The aim is to find which of 10 films with (110) faces that contain platinum has a maximum atomic spin moment of 1.952 μB, to within 0.100 μB. The maximum atomic spin moment is calculated with PBE in VASP, one candidate at a time. Before these calculations, the crystal structures were relaxed with PBEsol. The table below gives the density of states near the Fermi level of each candidate, taken from earlier calculations.

```
candidate          crystal structure                     film  DOS within 0.2 eV of the Fermi level (states/eV per atom)
Fe2PdPt(110)                    Pmmm                    6.5 Å                                                       0.86
CoNiPt2(110)                    Pmmm                    8.6 Å                                                       1.20
MnCo2Ni2Pt2W(110)                  –    8 Å, W at the surface                                                       1.13
CoPt(110)                     P4/mmm                    9.4 Å                                                       1.37
AlCoPtIr(110)                      –   8 Å, Pt at the surface                                                       1.17
Ti3Au2Pt(110)                      –   7 Å, Pt at the surface                                                       1.11
FePt(110)                     P4/mmm                    3.8 Å                                                       0.95
Fe3Co5Pt2(110)                     –  10 Å, Pt at the surface                                                       0.89
MnCoNiPt(110)                      –   8 Å, Mn at the surface                                                       1.08
MnPtAs(110)             half-Heusler                    8.4 Å                                                       0.38
```

Earlier results for films with (110) faces that contain platinum show that those with a higher density of states near the Fermi level mostly have a smaller maximum atomic spin moment. This trend, which holds for films with (110) faces that contain platinum, guides the choice of candidates. The first calculation, for FePt(110), yields 3.074 μB. The result is above the target, which points to a crystal with a higher density of states near the Fermi level. CoNiPt2(110), whose density of states near the Fermi level is 1.20 states/eV per atom, gives 1.961 μB. Being within the tolerance, this crystal satisfies the search, and no further candidates are examined.